r2SCAN+D3(BJ)-ATM calculations in the unnamed code locate the shear strain between [001] and [100] that gives K2TaNbO6 (P4/mmm) a mean nearest-neighbour distance of 2.152 Å, within 0.001 Å. The setup permits calculations at 0, +1.8, +3.6 and +5.4 % and at no other settings.

The first run, at 0 %, gives 2.157 Å. The search opens at the extreme end of the range, and the result there is too high. That leaves settings on one side only. We run +3.6 % next and obtain 2.147 Å. The linear estimate from the last two runs puts the target near +1.8 %. We run the closest setting, +1.8 %, and get 2.152 Å. This is close enough to 2.152 Å to meet the tolerance, so no further runs follow.